The aim is to find the strain along [100] under uniaxial stress at which the band gap of Si3Ge3N8 (Imm2) reaches 3.96 eV, within 0.01 eV. This is determined by calculations with PBE0@PBE in GPAW 26.7.0. The crystal structures used here had previously been relaxed with PBE. The runs are restricted to the settings 0, +0.75, +1.5 and +2.25 %.

An initial calculation at +0.75 % resulted in 3.93 eV. A value below the target was obtained, and one run alone gives no direction, so +2.25 % was tried next, with the result 3.85 eV. From a straight line through the last two points, the target is expected at approximately +0.19 %, so the nearest available setting, 0 %, was used next, giving 3.97 eV. This is within the tolerance of the target, and the search was ended after three runs.